We want to find, among 17 films with (110) faces, a crystal whose work function is 3.977 eV, allowing 0.060 eV. The work function is calculated for one candidate after another with PBE in GPAW 26.7.0.

For each candidate the mean nearest-neighbour distance is known from earlier calculations, and the values are as follows.

| candidate | crystal structure | film | mean nearest-neighbour distance (Å) |
|---|---|---|---|
| ZnRuB4(110) | Pmm2 | 7.3 Å | 1.832 |
| Al3Co(110) | P4/mmm | 5.8 Å | 2.525 |
| AlFe3(110) | Fm-3m | 4.1 Å | 2.433 |
| WMoSi3Ge(110) | P4mm | 6.9 Å | 2.541 |
| V2BC(110) | P4/mmm | 6.3 Å | 2.056 |
| TaTe4(110) | P4/mcc | 18.8 Å | 2.866 |
| YRuBi(110) | half-Heusler | 9.4 Å | 2.729 |
| Ca(110) | fcc | 7.8 Å | 3.789 |
| LiInAgGe(110) | – | 9 Å, In at the surface | 2.850 |
| Ni2Ru5(110) | – | 9 Å, Ni at the surface | 2.540 |
| NaBi(110) | P4/mmm | 9.7 Å | 3.279 |
| CoNiMo2(110) | Pmmm | 6.5 Å | 2.565 |
| Al2Ru(110) | I4/mmm | 8.9 Å | 2.571 |
| Nb(110) | bcc | 4.7 Å | 2.699 |
| TiVGe4(110) | F222 | 6.5 Å | 2.529 |
| Al2Cu(110) | antifluorite | 6.1 Å | 2.506 |
| Ni4Mo(110) | I4/m | 12.2 Å | 2.494 |

In earlier results for films with (110) faces, the mean nearest-neighbour distance and the work function mostly move in opposite directions: a larger mean nearest-neighbour distance tends to come with a smaller work function. This informs which candidate we take.

1. The search begins with CoNiMo2(110), whose work function turns out to be 4.934 eV.
2. Too high. The next candidate, TaTe4(110), has a larger mean nearest-neighbour distance of 2.866 Å and gives 3.958 eV.

The search is complete after two runs, since this crystal meets the requirement.